We want to find the pressure at which the volume per atom of CsLiBrCl (R3m) reaches 29.299 Å³, within 0.100 Å³. To answer this, we run PBE calculations in GPAW 26.7.0. Only the following settings can be computed: 0, 0.5, 1 and 1.5 GPa.

We start with 0 GPa and obtain 30.985 Å³. We know that pressure lowers the volume per atom. With the current value too high, this points to 0.5 GPa as the next setting, and the run there gives 30.069 Å³. By a linear estimate through the last two runs, the target lies near 0.92 GPa. The run at 1 GPa, the nearest available setting, gives 29.282 Å³. This is within the tolerance, so the search ends here.